Target: a lattice parameter a of 4.2068 Å within 0.0005 Å for AlInAs2 (P-4m2). Variable: share of Al replaced by Ga. Calculations: PET-OMat-S, UPET. Restriction: the setting is limited to 0, 25, 50, 75 and 100 %.

At 75 %, the first run gives 4.2132 Å. The value is too high. One run does not give the direction, so a second run follows at 25 %: 4.2084 Å.

The linear estimate is about 8 %, and the nearest setting available is 0 %. It gives 4.2068 Å. The result lies within the tolerance around the target 4.2068 Å. The search stops after three runs.